For Ag (fcc), the biaxial strain in the (001) plane is to be found at which the c-axis product of resistivity and mean free path comes to 8.38 ×10⁻¹⁶ Ω m², with a tolerance of 0.01 ×10⁻¹⁶ Ω m². The runs are done with PBEsol in the unnamed plane-wave code. The runs are restricted to -1.5, -0.75, +0.75 and +1.5 %.

At -1.5 %, a value of 8.29 ×10⁻¹⁶ Ω m² is found in the first run.

Too low a value was returned by the first run, made at an extreme setting. This left settings on a single side, of which +0.75 % was taken next. It gave 8.38 ×10⁻¹⁶ Ω m².

Since the tolerance is satisfied, the search stops at this point, after two runs.